For PdSi (Pnma), the biaxial strain in the (001) plane required for an in-plane stress of -1.725 GPa within 0.300 GPa is located by successive PBE runs in VASP. Calculations are available only at the following settings: -1.5, -0.75, +0.75 and +1.5 %.

The search starts at +0.75 %, giving 1.541 GPa. The result so far is too high. Given that more stretching needs more tensile stress, -0.75 % is chosen next and yields -1.623 GPa. This agrees with the target within the tolerance. The search ends after two runs.